Calculations with PBEsol+SOC in VASP 6.6.1 are used to find the biaxial strain in the (001) plane at which the maximum atomic orbital moment of CoPd (Pmma) comes to 0.079 μB, within 0.001 μB. All geometries had first been relaxed with PBEsol, a different method from the one used here. The available runs cover -3, -1.5, 0, +1.5 and +3 % and nothing in between.

A first run at 0 % returns 0.088 μB. The result lies above the target, and one run cannot tell whether to raise or lower the setting. A second run at -3 % probes this and gives 0.079 μB. This lies close enough to the target to end the search.